## Search for the biaxial strain in the (0001) plane at which SnPbAs2 (R3m) reaches a given mean nearest-neighbour distance

At which biaxial strain in the (0001) plane does the mean nearest-neighbour distance of SnPbAs2 (R3m) reach 2.6564 Å, within 0.0010 Å? Calculations with PBE+D3(BJ) in Quantum ESPRESSO answer this. Only the settings -1.6, -0.8, 0, +0.8 and +1.6 % are available for runs.

At 0 %, the first calculation gives 2.6675 Å. It is known that stretching a crystal usually moves its atoms apart. As the value so far is too high, -0.8 % is chosen next and yields 2.6615 Å. The last two runs give a linear estimate of about -1.48 %, so the next run is at -1.6 %, the nearest available setting. It gives 2.6559 Å. This meets the target 2.6564 Å within the tolerance. The search ends here, after three runs.